### In-plane stress of GeSnO4 (Cmmm) as a function of biaxial strain in the (001) plane

For GeSnO4 (Cmmm), the in-plane stress is to be brought to 2.8 GPa within 0.5 GPa by choosing the biaxial strain in the (001) plane. Runs use CHGNet 0.3.0 in the chgnet package. Calculations are limited to -2, -1, +1 and +2 %.

The search begins at -1 %, which gives -2.8 GPa. So far the result is too low. It is known that more stretching needs more tensile stress. The search therefore moves to +2 %, which gives 4.7 GPa. A straight line through the last two runs reaches the target at about +1.2 %. The nearest available setting, +1 %, gives 2.5 GPa. The result is within the tolerance. The search is complete after three runs.